At what biaxial strain in the (0001) plane does the in-plane stress of KSrCO3F (P-6m2) come to 1.3 GPa, within 0.3 GPa? I answered this with PBEsol calculations in SIESTA 5.4.2. It should be said that runs could only be carried out at -2, -1, +1 and +2 %, and no intermediate settings were considered.

The search began with a run at +2 %, giving 2.2 GPa.

It is known that more stretching needs more tensile stress. As the result up to this point was too high, this pointed towards −1 %, which gave −1.4 GPa.

A linear estimate based on the last two runs gives about +1.3 %. The nearest available setting is +1 %, and there the result is 1.2 GPa.

This is within the tolerance, so the search ended here.

For reference, every run is summarised in the following table in the order it was performed.

| strain (%) | in-plane stress (GPa) |
|---|---|
| 2 | 2.2 |
| −1 | −1.4 |
| 1 | 1.2 |